### A search through crystals of space group P3m1 for a wanted bulk modulus

This part of the report searches 10 crystals of space group P3m1 for one with a bulk modulus of 62.2 GPa, within 7.0 GPa, and the bulk modulus of each candidate is calculated in turn with PET-OMat-S in UPET 0.3.1. Earlier calculations provide the volume per atom of all the candidates, and these values are collected in the following table.

| candidate | volume per atom (Å³) |
|---|---|
| Hg6Te3Se2S | 33.20 |
| In2SbAs | 33.13 |
| MnCo6Ni5 | 10.79 |
| Al4GaInN6 | 11.66 |
| Cu6Te2SeS3 | 20.35 |
| NbAl2Co8W | 12.04 |
| TiAl3Cu | 16.65 |
| Zn5CdSeS5 | 21.70 |
| Hg3TeSe2 | 32.85 |
| TaNbVC3 | 10.59 |

Earlier results for crystals of space group P3m1 show that those with a larger volume per atom mostly have a lower bulk modulus, and this trend was used to guide the choice of candidates. The first candidate is NbAl2Co8W, whose bulk modulus comes out as 201.2 GPa. As this is too high, a crystal with a larger volume per atom was needed, so Hg3TeSe2 (volume per atom of 32.85 Å³) came next and gave 37.4 GPa. The value is below the target, so the search moves to a candidate with a smaller volume per atom. This is Zn5CdSeS5, whose volume per atom is 21.70 Å³, and it gives 62.5 GPa. Since this result lies within the tolerance, this crystal is the one being looked for, and the search was complete after three runs.